## WSi2 (I4/mmm): the thickness of a film with (101) faces required for a given density of states near the Fermi level

For WSi2 (I4/mmm), the thickness of a film with (101) faces was sought at which the density of states near the Fermi level equals 0.374 states/eV per atom, within 0.010 states/eV per atom. The answer was obtained from PBE calculations in Quantum ESPRESSO. Only 6, 9, 12 and 14.9 Å are available as settings for these runs.

A value of 0.448 states/eV per atom was obtained from the first run, at 9 Å.

Too high a value was obtained, and one run does not show which way to go. A second run at 12 Å gave 0.433 states/eV per atom.

This moved toward the target but not far enough, and the next run was made further on, at 14.9 Å. It gave 0.377 states/eV per atom.

That meets the target: at 14.9 Å, a value of 0.377 states/eV per atom was obtained, after three runs in total.